## Identifying a crystal with the required minimum direct gap from among crystals of space group R3m that contain oxygen

The task is to find which of 12 crystals of space group R3m that contain oxygen has a minimum direct gap of 2.968 eV, to within 0.100 eV. The minimum direct gap is calculated for one candidate at a time with HSE06 in VASP 6.6.1. Before these calculations, all structures had been relaxed using PBEsol.

Known values of mean atomic mass for the candidates are as follows.

```
candidate,mean atomic mass (u)
MgGaInO4,38.98
HfSi3O8,32.56
ScZnAlO4,28.76
NaSbSeO,59.93
YZnGaO4,41.14
InGaZnO4,44.85
ScInO3,41.55
Ca3BiPO8,37.55
Si3GeO8,23.74
LaH3C3O6,21.07
AlInO3,37.96
GaInO3,46.51
```

Among crystals of space group R3m that contain oxygen, a higher mean atomic mass has generally gone with a smaller minimum direct gap in earlier results, and the search is steered accordingly. ScInO3 was calculated first and gives 3.841 eV. Since the value is too high, the search moves to a higher mean atomic mass and takes GaInO3 (46.51 u), which yields 2.223 eV. The last two results, joined by a straight line, point to a mean atomic mass of about 44.23 u. InGaZnO4, with 44.85 u, is the closest remaining candidate and gives 2.966 eV. This crystal meets the requirement, and no further candidates need checking.